The task is to find the biaxial strain in the (100) plane at which the band gap of PtSnSe4 (P2/m) reaches 0.414 eV, within 0.010 eV. This is answered by calculations with r2SCAN+rVV10 in VASP. Prior to the calculations, each crystal structure had been relaxed with r2SCAN+D3(BJ). Runs are possible at -0.5, 0, +0.5 and +1 %, and at no intermediate or other setting.

The first run, at 0 %, gives 0.485 eV.
This exceeds the target. To learn which way to go, a second run is made at +1 %, which gives 0.357 eV.
The straight line through the two most recent results meets the target at roughly +0.55 %. At +0.5 %, the nearest setting available, the result is 0.420 eV.
This result is acceptable within the tolerance, which ends the search.

All of the runs discussed above appear in the following table, in chronological order.

```
strain (%)  band gap (eV)
0                   0.485
1                   0.357
0.5                 0.420
```